# Finding the pressure that gives Ni7Si2Ge2 (P3m1) the wanted change in volume per atom

We want to find the pressure that brings the change in volume per atom of Ni7Si2Ge2 (P3m1) to -2.83 %, within 0.10 %. The change in volume per atom is calculated with PBEsol, using VASP 6.6.1. Only the settings 2, 4, 6 and 8 GPa can be used for the calculations.

Starting at 2 GPa, the calculation gives -1.01 %. The starting setting sat at the edge of what is available, and the value it produced is too high. That leaves only settings on one side. Running 6 GPa next gives -2.88 %. This is within the tolerance, so the search ends here after two runs. Interpolation between the runs puts the exact value of -2.83 % at about 5.89 GPa.